NaYS2 (R-3m): the share of S replaced by Se at which a target volume per atom is reached

Sought is the share of S replaced by Se at which NaYS2 (R-3m) has a volume per atom of 23.49 Å³ (within 0.10 Å³). Calculations with PBEsol in GPAW are used for this. Only the settings 0, 33.3, 50, 83.3 and 100 % can be used for the runs.

A starting run at 83.3 % yields 24.38 Å³.

Too high a value is found, but one run does not show the direction. A second run at 33.3 % gives 22.97 Å³.

The linear estimate from the last two runs is about 52 %. At 50 %, the closest setting available, 23.44 Å³ is obtained.

The result lies close enough to the target, and no further runs are needed. In total, three runs were made.